Which of 12 crystals with the rock-salt structure has an electronic permittivity of 2.6, within 0.1? The electronic permittivity is calculated for one candidate at a time, with PBE+D3(BJ) in Quantum ESPRESSO. The table below shows the minimum direct gap for each candidate. The values come from earlier calculations.

| candidate | minimum direct gap (eV) |
|---|---|
| NaH | 4.8 |
| AgI | 2.5 |
| CsCl | 5.0 |
| MgO | 4.8 |
| NaCl | 5.2 |
| CsF | 5.8 |
| CsBr | 4.4 |
| NaI | 3.8 |
| NaF | 6.3 |
| CsI | 4.0 |
| KCl | 5.3 |
| MgS | 4.0 |

We choose candidates using a trend in earlier results for crystals with the rock-salt structure. In these, the electronic permittivity is mostly lower when the minimum direct gap is larger.

First, MgO is calculated. The result is 3.2. This is too high, so the next candidate has a larger minimum direct gap: NaCl, with 5.2 eV. It gives 2.5. This matches the target of 2.6. The search stops with this crystal.